## Finding the share of Sc replaced by Y that gives Sc3Ga2InN6 (Cm) the wanted lattice parameter b

For Sc3Ga2InN6 (Cm), I'm looking for the share of Sc replaced by Y that gives a lattice parameter b of 3.229 Å ± 0.007 Å, using PBEsol in the unnamed code. Calculations were possible at 0, 33.3, 66.7 and 100 %, and at no other settings.

At 0 % the result is 3.140 Å. The value from the first run is too low, and that run used the end setting of the range. So the only settings worth trying are on the opposite side. With 66.7 % the result is 3.229 Å. That meets the target of 3.229 Å within the tolerance. The search is finished.